Calculations with PBE+D3(BJ) in VASP 6.6.1 are used to find the pressure at which the minimum optical phonon frequency of BiClO (P4/nmm) equals 77.2 cm⁻¹ within 0.6 cm⁻¹. Only the settings 0, 2, 4, 6 and 8 GPa are available for calculation, and no values in between can be run.

A first run at 0 GPa yields 69.7 cm⁻¹. Since the first run already used an end setting and fell short, the remaining candidates all lie on one side of it. Of these, 2 GPa was tried next and gave 73.9 cm⁻¹. By a straight line through the last two runs, the target lies at about 3.6 GPa. Taking the nearest setting, 4 GPa, the result is 76.9 cm⁻¹. Since the result is within the tolerance, the search ends.